One by one, 12 crystals of space group F-43m can be calculated with PW91 in SIESTA 5.4.2. The question is which of them has a mean nearest-neighbour distance of 2.68 Å, within 0.04 Å. We already have the mean atomic mass of each crystal, as listed here.

<table>
<tr><th>candidate</th><th>mean atomic mass (u)</th></tr>
<tr><td>Li2InPd</td><td>59</td></tr>
<tr><td>NiCuPdSn</td><td>87</td></tr>
<tr><td>ZnNiCuPd</td><td>74</td></tr>
<tr><td>LiMgAuSn</td><td>87</td></tr>
<tr><td>TiSiO4</td><td>23</td></tr>
<tr><td>AlCoMo2</td><td>69</td></tr>
<tr><td>AlNiCuPt</td><td>86</td></tr>
<tr><td>MgZnAl4O8</td><td>23</td></tr>
<tr><td>LuZnAlPd</td><td>93</td></tr>
<tr><td>GaNiCuPd</td><td>75</td></tr>
<tr><td>MgZnIn4O8</td><td>48</td></tr>
<tr><td>CsClO4</td><td>39</td></tr>
</table>

Earlier results for crystals of space group F-43m show that those with a higher mean atomic mass mostly have a larger mean nearest-neighbour distance. This guides the choice of the next candidate. Calculated first, TiSiO4 yields a mean nearest-neighbour distance of 1.67 Å. The result lies below the target. We move to a crystal with a higher mean atomic mass, AlNiCuPt (86 u), and get 2.58 Å. The last two results, taken along a straight line, suggest a mean atomic mass of about 93 u. Among the remaining candidates, LuZnAlPd with 93 u lies closest. Its result is 2.83 Å. The result lies above the target. We move to a crystal with a lower mean atomic mass, NiCuPdSn (87 u), and get 2.68 Å. That is close enough to the target to end the search, after four runs, with this crystal.